**Finding the biaxial strain in the (0001) plane that gives Al2Ni7Ge2 (P-6m2) a chosen mean nearest-neighbour distance**

The question here is at which biaxial strain in the (0001) plane the mean nearest-neighbour distance of Al2Ni7Ge2 (P-6m2) reaches 2.367 Å, to within 0.001 Å. We answer it with MACE-MPA-0 calculations in MACE 0.3.16. The available settings are -2.25, -1.5, -0.75 and 0 %. Any answer therefore has to be one of these values.

At 0 %, the starting point, the calculation yields 2.382 Å.

The result so far is too high. Since stretching a crystal usually moves its atoms apart, the next setting should lie on the side that corrects this, so we ran -1.5 %, which gave 2.371 Å.

A straight line through the last two runs reaches the target at about -2.05 %. The nearest available setting is -2.25 %, which gives 2.367 Å.

This meets the target: at -2.25 %, the value is 2.367 Å. The search took three runs.